Selection of a crystal with a target formation energy from crystals of space group P3m1 that contain tellurium

Among 15 crystals of space group P3m1 that contain tellurium, a crystal is sought whose formation energy equals −0.24 eV/atom to within 0.04 eV/atom. Candidates are calculated one after the other with r2SCAN in VASP 6.6.1. The known mean atomic masses of the candidates are listed in the table below.

```
candidate    mean atomic mass (u)
Ge3TeSeS                     76.1
LiYTeO                       59.9
Mg3Cd3Te5Se                  93.9
Mg3Hg3Te5Se                 116.0
Mg3Zn3TeS5                   46.4
Cd2TeSe                     107.8
YAgTe2                      113.0
HgPbTe2                     165.7
Mg3Te2Se                     67.8
Cd4TeSe3                    101.8
Cd5HgTe3S3                  103.5
Mg3Zn3Te5Se                  82.2
MgBeHg2Te4                  118.1
MgHg2Te3                    134.7
Zn8TeSe3S4                   63.5
```

Among crystals of space group P3m1 that contain tellurium, a higher mean atomic mass has mostly gone with a higher formation energy in earlier results, and the search makes use of this. A first calculation for Cd4TeSe3 yields −0.69 eV/atom. The result lies below the target. Moving to a higher mean atomic mass, the next candidate is MgHg2Te3, at 134.7 u, and it gives −0.47 eV/atom. This is too low, so a crystal with a higher mean atomic mass is taken next: HgPbTe2, whose mean atomic mass is 165.7 u. It gives −0.22 eV/atom. This crystal is therefore the one sought, and the search ends.